To find the pressure that brings the volume per atom of Si3C (P-4m2) to 14.5 Å³ (tolerance 0.1 Å³), we ran a series of PBE calculations in GPAW. Within this study, runs can be made at 0, 3, 6 and 9 GPa and at no other setting.

A first calculation at 0 GPa results in 14.9 Å³. At this stage the result was too high. It is known that pressure lowers the volume per atom, so 3 GPa was chosen next, giving 14.6 Å³. Since this result is within the tolerance, no further runs were needed. In total, the search took two runs.